Finding a crystal with a given volume per atom among crystals of space group C2/m

The task is to find, among 9 crystals of space group C2/m, a crystal whose volume per atom is 23.475 Å³ within 0.500 Å³. We use PBEsol in GPAW and calculate one candidate after the other. The following table gives the known mean atomic mass for each candidate.

```
candidate   mean atomic mass (u)
CuSnO3                      46.1
Ge7Se5S2                    69.1
GaIn4Te5                   116.7
Sr3PbF8                     51.8
TiSn3Se4S4                  70.7
KBaFe4As4                   69.9
Ti6C5                       31.6
AlIn2Cu3O6                  45.3
Al3Ni                       34.9
```

To choose the next candidate, we use a trend seen in earlier results for crystals of space group C2/m: those with a higher mean atomic mass mostly have a larger volume per atom.

The first candidate is Al3Ni, and its volume per atom comes out as 13.958 Å³.

The result is below the target. We therefore pick a crystal with a higher mean atomic mass, KBaFe4As4 (69.9 u), and get 18.995 Å³.

The value is too low, so we choose TiSn3Se4S4, which has a higher mean atomic mass of 70.7 u. The calculation gives 23.791 Å³.

That is close enough to the target of 23.475 Å³, so the search ends with this crystal after three runs.